A hunt through films that contain oxygen for a given ionisation energy

Which of 12 films that contain oxygen has an ionisation energy of 7.5 eV, within 0.2 eV? We calculate the ionisation energy of one candidate at a time with PBEsol+D3(BJ) in GPAW. Before these calculations, PBEsol relaxes the crystal structures. The following table collects the band gap of each candidate, as known from earlier calculations.

```
candidate      crystal structure                     film  band gap (eV)
Sr2InPO6(110)              Fm-3m                   10.9 Å           0.28
Bi2TeO2(101)              I4/mmm                    7.6 Å           0.99
SiO2(100)                 rutile                   10.5 Å           4.70
Ga2O3(100)                     –  12 Å, Ga at the surface           2.19
SnO2(100)               P4_2/mnm                   11.9 Å           1.47
GeTe2O6(010)              P2_1/c                    6.9 Å           2.64
Be3Te2O(110)                   –   12 Å, O at the surface           0.68
AlGaO3(11-20)                R3c                    9.8 Å           2.29
In2O3(0001)                 R-3c                    7.3 Å           1.61
GeO2(100)               P4_12_12                    7.5 Å           2.69
Ga3InO6(100)                   –  12 Å, In at the surface           2.13
MgO(10-10)              wurtzite                   11.4 Å           2.78
```

For films that contain oxygen, earlier results link the two properties: where the band gap is larger, the ionisation energy is mostly higher too. That pattern steers the search.

The first candidate is AlGaO3(11-20), and its ionisation energy comes out at 7.1 eV.

To raise the value, we try GeTe2O6(010), with a band gap of 2.64 eV, which is larger. It returns 6.5 eV.

Against expectation, GeTe2O6(010) takes the result further from the target. The band gap clearly does not settle everything, and the search goes on. Since the value lies below the target, we choose GeO2(100) for its larger band gap, 2.69 eV. Its result is 7.5 eV.

This is the crystal the search is after, found after three runs.